### Searching among films with (11-20) faces for a given work function

This search looked for a crystal among 12 films with (11-20) faces with a work function of 4.58 eV, within 0.05 eV. The work function was computed one candidate at a time, with PBEsol in GPAW. From earlier calculations, the mean nearest-neighbour distance of every candidate was already known. These values are listed below.

```
candidate         crystal structure                    film  mean nearest-neighbour distance (Å)
Ag3Pd(11-20)                  P-6m2                   8.5 Å                               2.7313
CrNiAs2(11-20)                    –  7 Å, Cr at the surface                               2.3937
AlCu(11-20)                 WC type                   4.1 Å                               2.4489
TaB2(11-20)                  P6/mmm                   7.7 Å                               1.9752
LiMoC2(11-20)                  R-3m                   6.1 Å                               1.9804
SrAlGa(11-20)                 P-6m2                   6.6 Å                               2.8103
LiIr(11-20)                 WC type                   6.6 Å                               2.5658
TiAl(11-20)                 WC type                  10.0 Å                               2.7309
BaSrAlGa3(11-20)               P3m1                   6.6 Å                               2.8270
NbSi2B(11-20)                   R3m                   4.7 Å                               2.1836
TaP(11-20)                  WC type                  11.5 Å                               2.4906
WSiC2(11-20)                   P3m1                   7.7 Å                               1.8907
```

Earlier results for films with (11-20) faces showed that those with a larger mean nearest-neighbour distance mostly had a smaller work function, and this was used to guide the choice of candidates.

1. I started with Ag3Pd(11-20), which gave 4.37 eV.
2. The value was too low. The next candidate therefore had a smaller mean nearest-neighbour distance: LiIr(11-20), with 2.5658 Å, which gave 3.64 eV.
3. Against the rule of thumb, LiIr(11-20) took the result further from the target. The mean nearest-neighbour distance was clearly not the only thing that counted, and the search went on. Since the result was below the target, I moved to a smaller mean nearest-neighbour distance and took TaB2(11-20) (1.9752 Å). This gave 4.82 eV.
4. A straight line through the last two results put the target at a mean nearest-neighbour distance of about 2.0953 Å. Of the remaining candidates, NbSi2B(11-20) came closest, with 2.1836 Å, and it gave 4.42 eV.
5. This was too low, so a crystal with a smaller mean nearest-neighbour distance was chosen next: LiMoC2(11-20), whose mean nearest-neighbour distance was 1.9804 Å. It gave 4.60 eV.

This matched the target of 4.58 eV, and the search was stopped.